The task is to find the biaxial strain in the (001) plane at which RbGaO2 (Fd-3m) has an in-plane stress of −0.342 GPa. A result within 0.080 GPa counts. We use LDA in CP2K 2026.2. The answer must come from the settings we can actually run. Those are -2, -1, +1 and +2 %, and only those.

Run one, at −2 %, gives −0.750 GPa.

We are too low at the moment. Recall that more stretching needs more tensile stress. This points us to −1 %, which gives −0.370 GPa.

That meets the tolerance. No further runs are needed.